Using r2SCAN in the unnamed code, I calculate the ionisation energy of 10 films with (11-20) faces one at a time until one reaches 5.46 eV within 0.05 eV. The geometries come from a prior relaxation carried out with PBEsol. The band gap of each candidate is known from earlier calculations and is listed below.

```
candidate           crystal structure                     film  band gap (eV)
ScAl2InN4(11-20)                 P3m1                    6.6 Å           1.87
AlIn4Sb2P3(11-20)                 R3m                    8.6 Å           1.31
LaCoO3(11-20)                    R-3c                   10.8 Å           0.31
TaSiC2(11-20)                    P3m1                    6.4 Å           0.29
Al3Ga2SbAs4(11-20)                R3m                    4.1 Å           1.93
HfSiC2(11-20)                       –  10 Å, Hf at the surface           1.03
In2SbAs(11-20)                    R3m                   11.1 Å           0.76
AlInAs2(11-20)                    R3m                    8.3 Å           1.48
Ga3SbAsP(11-20)                  P3m1                    4.1 Å           1.74
Zn3Hg2S5(11-20)                   R3m                    7.8 Å           1.83
```

Among films with (11-20) faces, a larger band gap has mostly gone with a higher ionisation energy in earlier results, and this guides my choice.

1. The first candidate is AlIn4Sb2P3(11-20), with an ionisation energy of 5.20 eV.
2. That is too low, so I take a crystal with a larger band gap next: AlInAs2(11-20), whose band gap is 1.48 eV. It gives 5.44 eV.

This is the crystal I was looking for, so the search ends here.